## Matching a target formation energy across crystals of space group P4/mmm

The goal is a formation energy of −1.42 eV/atom, within 0.08 eV/atom, among 9 crystals of space group P4/mmm. We calculate candidates one by one with LDA in SIESTA.

For each candidate, we already know the mean nearest-neighbour distance from previous calculations. The table collects these values.

| candidate | mean nearest-neighbour distance (Å) |
|---|---|
| MgPbS2 | 2.8019 |
| Li3Sb | 2.9016 |
| SbHF2 | 2.1084 |
| Ba2HfGeO6 | 2.1255 |
| Al2CoIr | 2.4759 |
| Mn2ZnAu | 2.6047 |
| InAg6Pb | 2.9064 |
| CrMoO6 | 1.8157 |
| Mn6NiIr | 2.4257 |

Earlier results for crystals of space group P4/mmm suggest a rule of thumb. If the mean nearest-neighbour distance is larger, the formation energy is mostly higher as well, and this steers the search. The first candidate is Mn2ZnAu, and its formation energy comes out as 0.19 eV/atom. Since the value is too high, we try SbHF2, which has a smaller mean nearest-neighbour distance (2.1084 Å). It gives −1.42 eV/atom. That makes this crystal the one we want, and we stop here.